I looked for a crystal among 12 crystals that contain titanium with a formation energy of −0.914 eV/atom, within 0.100 eV/atom, calculating the formation energy for one candidate at a time with PBE in SIESTA.

Each candidate's mean atomic mass is known in advance, as shown in the table below.

<table>
<tr><th>candidate</th><th>mean atomic mass (u)</th></tr>
<tr><td>Ti2V3Mo3 (Pmm2)</td><td>67.05</td></tr>
<tr><td>Ti3PtSi3Ge (Pm)</td><td>61.95</td></tr>
<tr><td>TiCoRuSi6 (I4mm)</td><td>41.82</td></tr>
<tr><td>Sr2TiMoO6 (I4/m)</td><td>41.51</td></tr>
<tr><td>TiCrP (P-62m)</td><td>43.61</td></tr>
<tr><td>Ti4Ge3C (Pm)</td><td>52.67</td></tr>
<tr><td>Zr2Ti2VN5 (R-3m)</td><td>39.92</td></tr>
<tr><td>TiHgSbN (P3m1)</td><td>96.06</td></tr>
<tr><td>Ti6NbCrC4 (P-6m2)</td><td>40.01</td></tr>
<tr><td>ScTi6Nb (P-6m2)</td><td>53.13</td></tr>
<tr><td>ZrHf2TiO8 (P-4m2)</td><td>52.01</td></tr>
<tr><td>Ti4NbN5 (R-3m)</td><td>35.44</td></tr>
</table>

For crystals that contain titanium, earlier calculations show that the formation energy mostly rises with the mean atomic mass: a higher mean atomic mass usually comes with a higher formation energy. This guided my choice.

For the first candidate, Ti3PtSi3Ge, the calculation gives −0.447 eV/atom. Since the result exceeds the target, the next candidate has a lower mean atomic mass. I took ScTi6Nb (53.13 u) and obtained 0.056 eV/atom. The result of ScTi6Nb departs from the expected trend and moves away from the target, so more than the mean atomic mass is involved. The search went on. Since the result exceeds the target, the next candidate has a lower mean atomic mass. I took Zr2Ti2VN5 (39.92 u) and obtained −1.753 eV/atom. The last two results, joined by a straight line, point to a mean atomic mass of about 46.05 u. Among those left, TiCrP is closest, at 43.61 u. It yields −0.962 eV/atom. The search therefore ends here, with this crystal as the one sought.